The task for ZrAlCN (P4/mmm) is to find the biaxial strain in the (001) plane that brings its strain normal to the plane to −0.463 %, within 0.100 %, using PBEsol calculations in the unnamed plane-wave code. Available settings for the runs: -1.5, -0.75, +0.75 and +1.5 %, and no others.

A first run is made at +1.5 % and gives −1.021 %. With the value too low and the fact that a crystal that is stretched in a plane usually gets thinner across it, −0.75 % is the next setting to run. It yields 0.551 %. Fitting a straight line to the last pair of runs points to about +0.70 %. At +0.75 %, the nearest setting on offer, the result is −0.520 %. That is within tolerance, so the search stops here.

The table below collects every run so far, in order of execution.

<table>
<tr><th>strain (%)</th><th>normal strain (%)</th></tr>
<tr><td>1.5</td><td>−1.021</td></tr>
<tr><td>−0.75</td><td>0.551</td></tr>
<tr><td>0.75</td><td>−0.520</td></tr>
</table>